Bi2Te2S (R3m): locating the pressure that yields a chosen volume per atom

The aim is to find the pressure that brings the volume per atom of Bi2Te2S (R3m) to 29.1 Å³, within a tolerance of 0.2 Å³. The calculations are carried out with PBE+D3(BJ) in Quantum ESPRESSO 7.5. No settings other than 0, 1.5, 3 and 4.5 GPa could be computed in this series.

Starting at 0 GPa, the calculation yielded 30.4 Å³. The present result is too high, and because pressure lowers the volume per atom, the appropriate side of the range is clear. The next run, at 3 GPa, returned 28.6 Å³. The last two results, joined by a straight line, indicate roughly 2.2 GPa. At 1.5 GPa, the closest setting, the result was 29.4 Å³. No available setting gives a result within the tolerance. The two settings on either side of the target of 29.1 Å³ are 1.5 GPa and 3 GPa, and the closer of them is 1.5 GPa, which gave 29.4 Å³. Linear interpolation between their results indicates a setting of about 2.1 GPa.